For Ga5As3P2 (I-4m2), which strain along [100] under uniaxial stress brings the volume per atom to 23.247 Å³, within 0.010 Å³? We calculate it with GFN1-xTB, using tblite. The available runs are at -1, -0.5, 0, +0.5 and +1 % only.

At −0.5 % the result is 23.304 Å³. So far the result is too high. The physics helps here: stretching a crystal usually gives it more volume. Following that, we run −1 % and obtain 23.245 Å³.

The result matches 23.247 Å³ within the tolerance, which ends the search after two runs. Exactly 23.247 Å³ lies, by interpolation, at about −0.983 %.